Calculations with PET-OMAD-S in UPET are used to identify the share of Zn replaced by Mg that brings the mean nearest-neighbour distance of Zn2Ag (P6_3/mmc) to 2.604 Å, within 0.004 Å. Results can be obtained at 0, 25, 50, 75 and 100 %, and at no other settings.

The search begins at 100 %, where the result is 2.849 Å.

The search began at the edge of the range of settings, where the computed value proved too high. All remaining candidates lie on a single side, and among them 50 % is examined next, with a result of 2.624 Å.

Since the previous change was in the right direction but too small, the setting is advanced to 0 %, where the result is 2.605 Å.

The result is therefore close enough to the target of 2.604 Å, and the search ends after three runs.